### Choosing the strain along [0001] under uniaxial stress for a wanted volume per atom of B5As2P3 (R3m)

Question: at which strain along [0001] under uniaxial stress does the volume per atom of B5As2P3 (R3m) reach 12.256 Å³, within 0.030 Å³? Calculations with GFN1-xTB in tblite answer it. Calculations can be done at -3, -1.5, 0, +1.5 and +3 % and at no other settings.

The first run, at 0 %, gives 12.402 Å³.

The current result is too high. This points to -1.5 %, because stretching a crystal usually gives it more volume, and the run at -1.5 % gives 12.266 Å³. The target, 12.256 Å³, is reached within tolerance, so the search ends here after two runs.